Target: a Young's modulus of 266 GPa, within 10 GPa. Candidates: 14 crystals of three elements. Each is calculated in turn with PBE in Quantum ESPRESSO 7.5.

For each candidate, the volume per atom was calculated earlier. The table below collects these values.

| candidate | structure | volume per atom (Å³) |
|---|---|---|
| Li2ZrN2 | P-3m1 | 10.225 |
| ScInN2 | P4/mmm | 12.278 |
| ScBN2 | P4/mmm | 9.358 |
| HfTa3C4 | Pm-3m | 11.489 |
| HfGeO4 | Cmmm | 11.326 |
| AlGa2As3 | I-4m2 | 23.667 |
| Al3GaP4 | P-43m | 20.859 |
| GaInN2 | P-4m2 | 13.830 |
| MgZn3Se4 | P-43m | 24.338 |
| LaIO | P4/nmm | 29.363 |
| CsSrF3 | cubic perovskite | 22.403 |
| AlInO3 | Cc | 15.408 |
| Na2HCl | R-3m | 19.128 |
| BePdF6 | R-3 | 10.740 |

Earlier results for crystals of three elements show a trend. Those with a larger volume per atom mostly have a lower Young's modulus. This guides the choice of candidates.

1. The first candidate is HfTa3C4. Its Young's modulus comes out as 537 GPa.
2. Too high. The next pick is AlGa2As3, whose volume per atom is larger, at 23.667 Å³. It gives 100 GPa.
3. Linear estimate: volume per atom of about 19.041 Å³. Nearest remaining candidate: Na2HCl, at 19.128 Å³. Result: 30 GPa.
4. The rule of thumb fails for Na2HCl. Its result lies further from the target. Other factors besides the volume per atom matter. Since the value is too low, ScInN2 follows. Its volume per atom of 12.278 Å³ is smaller. The calculation gives 272 GPa.

This is the crystal looked for. The search concludes.